Suppose we need a crystal with a density of 7.72 g/cm³, within 0.10 g/cm³, and we have 12 crystals of space group C2/m that contain tellurium to choose from. The density is calculated with MACE-MPA-0 in MACE, one candidate at a time.

We already know the mean atomic mass for all candidates, and it is listed below.

```
candidate	mean atomic mass (u)
Pb4Te3Se	161
Mn3NiTe4	92
K2SiPbTe4	103
InCuTe2	108
CdPb3Te4	156
CsRbCa2Y2Te6	103
Ge7TeSe6	79
Ge3Sb2Te3Se3	98
SnPb4Te4S	149
HgPb4Te5	167
Pb4TeSeS2	137
GeSnBi4Te8	146
```

For crystals of space group C2/m that contain tellurium, earlier results suggest that a higher mean atomic mass usually goes together with a higher density. This gives us a useful hint about which candidate to try next.

The first candidate is Ge7TeSe6, and the calculation gives a density of 5.66 g/cm³. That falls short of the target, so we move to a higher mean atomic mass and calculate Pb4TeSeS2 (137 u). The result is 7.61 g/cm³. From a linear estimate based on the last two results, the target lies at a mean atomic mass of about 140 u. Among those left, GeSnBi4Te8 is nearest (146 u) and gives 7.38 g/cm³. The rule of thumb did not work for GeSnBi4Te8, whose result lies further from the target. The mean atomic mass is evidently not the whole story, and we keep searching. To bring the value up toward the target, we pick a crystal with a higher mean atomic mass, namely CdPb3Te4 with 156 u. It yields 7.69 g/cm³. CdPb3Te4 meets the target with 7.69 g/cm³, so the search ends after four runs.